Goal: find, among 14 crystals that contain indium, a crystal whose minimum direct gap is 0.672 eV give or take 0.100 eV. Method: r2SCAN+rVV10, code: unnamed code, one crystal per run. Before starting, it helps to have the formation energy of each candidate at hand. These values come from earlier calculations:

| candidate | structure | formation energy (eV/atom) |
|---|---|---|
| InTe | P6_3/mmc | -0.44 |
| In8Te2Se3S3 | P3m1 | -0.61 |
| In2CdF4 | I4/mmm | -1.99 |
| YAlInN3 | P3m1 | -1.00 |
| Sc4InBAs6 | P3m1 | -0.61 |
| In4As3P | Amm2 | -0.35 |
| In4SbAsP2 | I-42m | -0.29 |
| InB2PN2 | Amm2 | -0.06 |
| LaGaIn2O6 | R3 | -2.39 |
| GaInTe2 | P6_3mc | -0.40 |
| Ba2TaInO6 | Fm-3m | -3.05 |
| In2SeS | Cm | -0.70 |
| Ca2TaInO6 | P4/mmm | -2.81 |
| ScAlIn2O6 | P-6m2 | -2.70 |

Earlier results for crystals that contain indium show that those with a higher formation energy mostly have a smaller minimum direct gap. We use this to guide the choice among the candidates.

Our first calculation is for In4SbAsP2: 0.363 eV. To bring the value up we choose a lower formation energy: InTe has -0.44 eV/atom and gives 0.815 eV. The result is above the target. We move to a higher formation energy and pick In4As3P (-0.35 eV/atom), which gives 0.323 eV. Since we fell short, we look for a lower formation energy. GaInTe2, at -0.40 eV/atom, gives 0.676 eV. This is close enough to the target of 0.672 eV, and the search ends with this crystal after four runs.